The aim is to find, among 9 crystals that contain indium, one with a Young's modulus of 169.4 GPa (tolerance 7.0 GPa). Each candidate is calculated in turn with MACE-MPA-0 in MACE 0.3.16. From earlier calculations, the candidates have the following mean nearest-neighbour distances:

\begin{tabular}{lr}
\hline
candidate & mean nearest-neighbour distance (Å) \\
\hline
AlIn5As2P4 (Cm) & 2.5141 \\
GaIn4As5 (R3m) & 2.6251 \\
AlInCO (P3m1) & 2.0224 \\
ScAl2InO6 (R32) & 1.9773 \\
Al3In2As2P3 (Cm) & 2.4332 \\
ScAl2InO6 (P-3m1) & 1.9389 \\
GaIn3SbN3 (Pmm2) & 2.2029 \\
ScIn3O6 (Cm) & 2.0967 \\
InFeH2O4 (Pm) & 1.4286 \\
\hline
\end{tabular}

Among crystals that contain indium, a larger mean nearest-neighbour distance has mostly gone with a lower Young's modulus in earlier results. The choice follows this. For Al3In2As2P3, the first candidate, the result is 89.8 GPa. Since the value is too low, we pick AlInCO with its smaller mean nearest-neighbour distance (2.0224 Å) and obtain 124.3 GPa. A linear estimate from the last two results points to a mean nearest-neighbour distance near 1.4854 Å, so we take InFeH2O4 (1.4286 Å), the nearest remaining, and get 168.9 GPa. After three runs, InFeH2O4 gives 168.9 GPa and meets the target of 169.4 GPa.